# The minimum direct gap of crystals that contain boron and the search for a target value

This section identifies which of 15 crystals that contain boron has a minimum direct gap of 0.598 eV, within 0.100 eV. We calculated candidates one by one with PBE in VASP 6.6.1. For each candidate, the mean nearest-neighbour distance is known from earlier calculations, as shown in the following table.

| candidate | structure | mean nearest-neighbour distance (Å) |
|---|---|---|
| Sc2Ga3BN6 | Cm | 1.86 |
| LuScB2O6 | R-3 | 1.55 |
| Al3BAs4 | P-4m2 | 2.37 |
| GaB2PN2 | P3m1 | 1.66 |
| KBS2 | R3m | 2.13 |
| Na2ZrAlBO6 | R3m | 1.78 |
| LaGaB2O6 | R3 | 1.55 |
| BC2N | Pmm2 | 1.55 |
| AlBAs2 | Cm | 2.20 |
| GePbB2O6 | R-3 | 1.56 |
| Ga4B3P7 | Cm | 2.11 |
| YScBN3 | C2/m | 1.81 |
| Ga3BAs4 | P-43m | 2.29 |
| AlB2PN2 | I-4m2 | 1.78 |
| In3B5N8 | C2 | 1.59 |

We guided the choice by a trend seen in earlier results for crystals that contain boron. Those with a larger mean nearest-neighbour distance mostly show a smaller minimum direct gap.

We began with In3B5N8, which gives 2.156 eV. The result exceeds the target. Sc2Ga3BN6, with its larger mean nearest-neighbour distance of 1.86 Å, gives 2.129 eV. To lower the result, we chose AlBAs2, whose mean nearest-neighbour distance is larger (2.20 Å). This gives 0.872 eV. The linear estimate for the mean nearest-neighbour distance is 2.27 Å. Among those left, Ga3BAs4 is closest, at 2.29 Å. Its value is 0.592 eV. The result lies within the tolerance. This crystal is the one sought for a target of 0.598 eV, found after four runs.